## Tuning the density of W3Mo (Fm-3m) through the biaxial strain in the (001) plane

To find the biaxial strain in the (001) plane for which the density of W3Mo (Fm-3m) equals 17.702 g/cm³ within 0.040 g/cm³, we run a series of PBEsol calculations in Quantum ESPRESSO 7.5. The choice is restricted to the settings -2, -1, 0, +1 and +2 %, since runs are possible at these values only.

At +1 %, the starting point, the result is 17.055 g/cm³. So far the value is too low. Since stretching a crystal usually lowers its density, the next run moves to the side that this points to, with 0 %, and gives 17.264 g/cm³. From a linear estimate based on the last two runs, the target lies at about −2.1 %. Running at −2 %, the nearest available setting, yields 17.700 g/cm³. Since this lies within the tolerance, no further runs are needed.